There are 11 crystals with the Heusler structure to choose from. We look for one with a Fermi velocity of 5.203 ×10⁵ m/s, within 0.200 ×10⁵ m/s. The Fermi velocity is calculated with LDA in CP2K, one candidate at a time. The mean atomic mass is already known for each candidate. The table lists it.

| candidate | mean atomic mass (u) |
|---|---|
| VAlCo2 | 48.95 |
| Ti2MnCr | 50.67 |
| YCu2Pb | 105.80 |
| MnCo2Ge | 61.36 |
| ScInCu2 | 71.72 |
| TiNi2Sn | 70.99 |
| MnNi2Si | 50.10 |
| MnNi2P | 50.82 |
| ZrInCu2 | 83.28 |
| NiAg2Sn | 98.29 |
| InNi2Ag | 85.02 |

Earlier results for crystals with the Heusler structure show a trend. Those with a higher mean atomic mass mostly have a higher Fermi velocity. We use this to choose the next candidate.

ScInCu2 is calculated first. Its Fermi velocity is 6.064 ×10⁵ m/s.

We are above the target. Next is MnCo2Ge, with a lower mean atomic mass of 61.36 u. Its result is 5.210 ×10⁵ m/s.

The tolerance is met. We have found the crystal we were looking for.